**Searching among crystals that contain bismuth for a given band gap**

One at a time, 10 crystals that contain bismuth are calculated with optPBE-vdW in VASP 6.6.1 until one has a band gap of 2.338 eV, within 0.090 eV.

Known values of mean nearest-neighbour distance from earlier calculations:

<table>
<tr><th>candidate</th><th>mean nearest-neighbour distance (Å)</th></tr>
<tr><td>GeBi2Te4 (R-3m)</td><td>3.0795</td></tr>
<tr><td>ScGe2BiSe5 (R3m)</td><td>2.7212</td></tr>
<tr><td>La2BiN (P4/nmm)</td><td>2.6424</td></tr>
<tr><td>Ca2ScBiO6 (R-3)</td><td>2.1606</td></tr>
<tr><td>TaBiO4 (P2/c)</td><td>2.0263</td></tr>
<tr><td>ZnInBiTe (R3m)</td><td>2.8036</td></tr>
<tr><td>La2BiTe (I4_1/amd)</td><td>3.2919</td></tr>
<tr><td>Bi4SeS (P-3m1)</td><td>3.0252</td></tr>
<tr><td>NbBiO4 (P2/c)</td><td>2.0101</td></tr>
<tr><td>AgBi3As2Te2 (P-4m2)</td><td>2.8869</td></tr>
</table>

Among crystals that contain bismuth, a larger mean nearest-neighbour distance mostly goes with lower values of band gap, according to earlier results. The search uses this.

1. Calculated first, ZnInBiTe gives 0.000 eV.
2. That is too low, so a crystal with a smaller mean nearest-neighbour distance comes next: NbBiO4, with 2.0101 Å. It gives 2.299 eV.

This is the crystal that was looked for, and the search ends.